This section locates, by PBE calculations in VASP, the pressure for which the refractive index of PbTiO3 (P4mm) equals 2.81 within 0.02. Calculations are available only at 0, 4, 8 and 16 GPa.

The first run, at 8 GPa, gives 2.76. A single run leaves the direction open, and the value is below the target. We therefore calculate at 0 GPa as well and obtain 2.48. The change went the wrong way. Reversing to 16 GPa gives 2.84. Neither 8 GPa nor 16 GPa reaches 2.81 within the tolerance, although the two neighbouring settings bracket it. A linear fit through both results gives about 13.0 GPa. The best available setting is 16 GPa, with 2.84.